### Using the biaxial strain in the (0001) plane to reach a given density for NbN (NiAs type)

Using the unnamed code with PBEsol, we search for the biaxial strain in the (0001) plane at which the density of NbN (NiAs type) equals 8.806 g/cm³ within 0.030 g/cm³. The set of available settings is limited to -2.4, -1.2, 0, +1.2 and +2.4 %.

The first calculation is made at 0 % and gives 8.505 g/cm³. Our value is too low. It is known that stretching a crystal usually lowers its density, so the search continues with -1.2 %. This gives 8.656 g/cm³. A straight line through the last two runs reaches the target at about -2.4 %. The nearest available setting is -2.4 %, which gives 8.810 g/cm³. That is within the tolerance, so the search finishes after three runs.